## Bulk modulus across crystals that contain silver: finding a crystal with a set value

The task is to find, among 12 crystals that contain silver, a crystal whose bulk modulus is 79.9 GPa within 3.0 GPa. Each candidate is computed in turn with MACE-MPA-0+D3(BJ) in MACE. Here are the candidates together with their mean nearest-neighbour distance, taken from earlier calculations.

| candidate | mean nearest-neighbour distance (Å) |
|---|---|
| MgAg2GeS4 (Aem2) | 2.32 |
| InAgI2Br2 (P2/m) | 2.78 |
| CdAgPO4 (Cmcm) | 1.77 |
| AgBiSbI (R3m) | 2.95 |
| CuAgCl2 (P4/mmm) | 2.65 |
| AgI (wurtzite) | 2.81 |
| CaAgPO4 (Cmcm) | 1.78 |
| CuAgS (Cmcm) | 2.31 |
| ZnAg2SiSO3 (Pc) | 1.94 |
| ScAl2Ag3O6 (C2/m) | 2.00 |
| AlAgTe2 (P3m1) | 2.74 |
| GaAgCl4 (C2/m) | 2.43 |

To guide the choice, we use a trend from earlier results for crystals that contain silver: those with a larger mean nearest-neighbour distance mostly have a lower bulk modulus.

To start, we take CuAgCl2, which gives 55.1 GPa.

As the value falls short of the target, the next candidate should have a smaller mean nearest-neighbour distance. This is GaAgCl4, at 2.43 Å, which gives 18.5 GPa.

Contrary to expectation, GaAgCl4 takes us further from the target, a sign that mean nearest-neighbour distance is not all that counts. We continue searching. To bring the value up, the next candidate has a smaller mean nearest-neighbour distance: CaAgPO4 (1.78 Å). It returns 97.0 GPa.

Drawing a straight line through the last two points suggests a mean nearest-neighbour distance of roughly 1.92 Å. We take ZnAg2SiSO3, with 1.94 Å, and obtain 78.1 GPa.

That result matches the target of 79.9 GPa, and the search stops after four runs.